For ZnHgSeS (Pmm2), which biaxial strain in the (001) plane brings the band gap to 0.49 eV? We accept a result within 0.01 eV. Calculations are done with r2SCAN, using GPAW 26.7.0. Only -3, -1.5, 0, +1.5 and +3 % can be used as settings.

The first run is at 0 %. It gives 0.55 eV.
Too high. With one point the direction is unclear. A second run at +3 % gives 0.60 eV.
From the last two runs, a linear estimate gives about −3.6 %. The closest setting we can use is −3 %. This gives 0.48 eV.
That is close enough to 0.49 eV. We stop here.